HgRuP2 (R3m): the pressure that gives a chosen volume per atom

This section asks which pressure gives HgRuP2 (R3m) a volume per atom of 19.583 Å³, within 0.050 Å³, and answers it with r2SCAN calculations in VASP. Calculations can be done at 0, 1.5, 3 and 6 GPa and at no other setting.

A first calculation at 0 GPa yields 20.686 Å³. It is known that pressure lowers the volume per atom. With the current value too high, the search continues at 3 GPa, which yields 20.100 Å³. A straight line through the last two runs reaches the target at about 5.6 GPa. The nearest setting available is 6 GPa, which gives 19.601 Å³. This agrees with 19.583 Å³ to within the tolerance, and the search is complete.